We sought, among 12 gallium-doped crystals, a crystal with a maximum gap near the Fermi level of 3.42 eV to within 0.20 eV. Candidates were calculated one after another with HSE06 using the unnamed code.

The distance to the site's neighbours of each candidate, known from earlier calculations, is listed in the following table.

```
candidate    crystal structure                      defect  mean distance to neighbours (Å)
CaTiGeO5                  C2/c  Ga-doped, cell of 32 atoms                           1.8355
SiO2                     I-42d  Ga-doped, cell of 48 atoms                           1.8129
CuAgHgGeTe4                I-4  Ga-doped, cell of 32 atoms                           2.6334
SiSn6O8                  F-43m  Ga-doped, cell of 30 atoms                           1.8721
BaSc2Se4O12                P-1  Ga-doped, cell of 38 atoms                           1.7626
Sc6TeO12                   R-3  Ga-doped, cell of 38 atoms                           2.0780
ZnGeP2                   I-42d  Ga-doped, cell of 40 atoms                           2.3785
ScZn3AlO6                  R3m  Ga-doped, cell of 44 atoms                           1.8842
ZnWO4                     P2/c  Ga-doped, cell of 24 atoms                           2.0355
Al6InSb7                   R3m  Ga-doped, cell of 56 atoms                           2.6481
ZnAl2O4                 spinel  Ga-doped, cell of 56 atoms                           1.9765
ZnCu2GeS4               Pmn2_1  Ga-doped, cell of 32 atoms                           2.2804
```

Earlier results establish a tendency within gallium-doped crystals: those with a larger distance to the site's neighbours mostly have a smaller maximum gap near the Fermi level. The candidates were chosen with this in mind. We began with Ga-doped BaSc2Se4O12, for which the maximum gap near the Fermi level is 4.55 eV. To lower the result, we selected a crystal with a larger distance to the site's neighbours: Ga-doped ScZn3AlO6, at 1.8842 Å. Its calculation yields 3.36 eV. The result lies within the tolerance, and this crystal is therefore the one sought.